Using rev-vdW-DF2 in VASP, we determined the strain along [1-100] under uniaxial stress required for the density of W3MoSe8 (P-6m2) to equal 8.563 g/cm³ within 0.006 g/cm³. Runs are available at -0.75, 0, +0.75 and +1.5 % and at no other settings.

The search started at +1.5 %, where the value obtained was 8.520 g/cm³.

The value obtained so far was too low. Since stretching a crystal usually lowers its density, the next run used 0 %, which gave 8.599 g/cm³.

A linear estimate based on the last two runs places the target near +0.68 %. We therefore calculated at +0.75 %, the closest available setting, and obtained 8.559 g/cm³.

With this value inside the tolerance, the search was concluded.